For FeNiB2 (Imma), I searched for the biaxial strain in the (001) plane that brings the mean nearest-neighbour distance to 1.923 Å ± 0.001 Å. All runs used PBEsol in VASP 6.6.1. Calculations can be carried out at 0, +1.5, +3 and +4.5 % and at no other setting.

At 0 %, the first result was 1.934 Å. Because the first result was too high at the extreme setting, only one side of the range is left to search. I took +1.5 % next and obtained 1.929 Å. The linear estimate from the two latest runs is +3.3 %. Taking the nearest setting, +3 %, I obtained 1.925 Å. That moved toward the target but fell short. Going further, to +4.5 %, gave 1.923 Å. The result lies within the tolerance of the target, so no further runs are needed.